The question here is which share of Hf replaced by W gives HfO2 (P2_1/c) a lattice parameter b of 4.5693 Å, within 0.0300 Å. It is answered by a series of PBE calculations in the unnamed plane-wave code. Calculations are available only at the settings 0, 25, 50, 75 and 100 %.

Starting at 75 %, the calculation produces 4.7946 Å.

A second point is needed, as the value is too high but one run cannot show which way to go. At 25 %, the result is 5.1639 Å.

Since the previous step led away from the target, the next setting, 100 %, lies on the opposite side. The result is 4.5600 Å.

The result falls within the tolerance, which ends the search after three runs.

An interpolation between the calculated points places the exact value of 4.5693 Å at roughly 99.0 %.